# Screening crystals that contain silver by entropy at 298 K

Target: entropy at 298 K of 33.25 J/(K·mol of atoms), tolerance 0.60 J/(K·mol of atoms), among 11 crystals that contain silver. Entropy at 298 K is computed per candidate, using PET-OMAD-S in UPET.

The table lists the known mean atomic mass of each candidate.

\begin{tabular}{lr}
\hline
candidate & mean atomic mass (u) \\
\hline
LaAgSb2 (P4/nmm) & 123 \\
Mg2AgRh (Heusler) & 65 \\
Al3Ag (R-3m) & 47 \\
MgZnAg2 (Heusler) & 76 \\
LiAg (I4\_1/amd) & 57 \\
YAgSb2 (P4/nmm) & 110 \\
Mg4Ag3Au (Im-3m) & 77 \\
InAg3 (Cu3Au type) & 110 \\
AgMo3 (Cu3Au type) & 99 \\
NaAg3Cl4 (Pm-3m) & 61 \\
LaAgPb2 (P4/nmm) & 165 \\
\hline
\end{tabular}

Guide for the selection: in earlier results for crystals that contain silver, mean atomic masses and entropies at 298 K mostly rise together.

Run 1, InAg3: 45.55 J/(K·mol of atoms). This is too high, so a crystal with a lower mean atomic mass comes next: Al3Ag, whose mean atomic mass is 47 u. It gives 30.53 J/(K·mol of atoms). A straight line through the last two results puts the target at a mean atomic mass of about 58 u. Closest remaining: LiAg (57 u), giving 32.11 J/(K·mol of atoms). Linear estimate: mean atomic mass near 64 u. Mg2AgRh, at 65 u, is nearest among those left and gives 33.23 J/(K·mol of atoms). This crystal is the one the search was looking for.